# Finding the strain along [0001] under uniaxial stress that gives GdCo3B2 (P6/mmm) a chosen mean nearest-neighbour distance

The strain along [0001] under uniaxial stress is adjusted until the mean nearest-neighbour distance of GdCo3B2 (P6/mmm) lies within 0.0010 Å of 2.2449 Å. Each run uses SevenNet-l3i5 as implemented in SevenNet. The calculations are available only at the following settings: -3, -1.5, 0, +1.5 and +3 %.

A first calculation is made at 0 %. It yields 2.2309 Å.

It is known that stretching a crystal usually moves its atoms apart. With the current value too low, this fixes the side on which the next setting lies. The run at +3 % gave 2.2447 Å. The search is complete after two runs. At +3 %, the value is 2.2447 Å.